## Which of the crystals that contain germanium has the wanted transverse speed of sound

Calculations with MACE-MPA-0 in MACE 0.3.16, done one candidate at a time, were used to find which of 14 crystals that contain germanium has a transverse speed of sound of 4.487 km/s, within 0.090 km/s. The table lists the candidates and their mean atomic mass, which is known in advance.

| candidate | mean atomic mass (u) |
|---|---|
| Ge3SnTe2Se2 (C2/m) | 93.72 |
| Hf3Rh3SiGe2 (P-6) | 113.06 |
| GeSnPb5C5 (Cm) | 107.28 |
| Ti2CoAuGe2 (Pmn2_1) | 82.82 |
| NiRuSiGe (P4mm) | 65.12 |
| SrGe2PbO6 (R-3m) | 53.61 |
| Ta2NbSi4Ge2 (C2) | 79.16 |
| Si4Ge3Sn2C (Cm) | 57.97 |
| LaGaGe (P-6m2) | 93.75 |
| RuGe (CsCl type) | 86.85 |
| Ti3Co3Si2Ge (P-62m) | 49.91 |
| Fe8Si7Ge (R3) | 44.75 |
| Ba2GeSnO6 (P4/mmm) | 56.20 |
| NbSi2GeO8 (Pm) | 29.14 |

In crystals that contain germanium, the mean atomic mass and transverse speed of sound have mostly moved in opposite directions in earlier results: a higher mean atomic mass, a lower transverse speed of sound. That is used to pick the next candidate.

1. I started with SrGe2PbO6. Result: 3.607 km/s.
2. Too low. Moving to a lower mean atomic mass, I ran Fe8Si7Ge (mean atomic mass 44.75 u) and got 4.255 km/s.
3. Since the value is too low, a lower mean atomic mass is needed. NbSi2GeO8, with 29.14 u, gives 5.247 km/s.

Result after three runs: no hit. Based on the values so far and the search rule, the crystal being sought should have a mean atomic mass between 29.14 u and 44.75 u, but none of the untried candidates falls in that range. Closest was Fe8Si7Ge at 4.255 km/s.